We looked for a crystal among 11 crystals of space group Pm that contain nitrogen whose band gap is 1.760 eV, with a tolerance of 0.100 eV. Each candidate was calculated in turn with PBE in GPAW. Before these calculations, the crystal structures had been relaxed with PBEsol. The table below lists the mean atomic mass of each candidate, which we already know.

```
candidate   mean atomic mass (u)
TiSiGeN4                      29
ZrNb3CN3                      53
HfSiGeN4                      48
ZrSiGeN4                      35
Si5GeN8                       23
Ga3InAs2N2                    63
AlGa5As3N3                    54
HfSi4GeN8                     34
Ge3Sn3N8                      49
InAlN2                        42
ZnAl2SnN4                     37
```

Earlier results for crystals of space group Pm that contain nitrogen show that those with a higher mean atomic mass mostly have a smaller band gap. We used this to guide which candidate to try. For Ge3Sn3N8, our first candidate, we get a band gap of 0.765 eV. This is lower than we want, so we went to InAlN2, whose mean atomic mass of 42 u is lower. We get 1.739 eV. That does it. InAlN2 comes out at 1.739 eV, and we reached the target of 1.760 eV in two runs.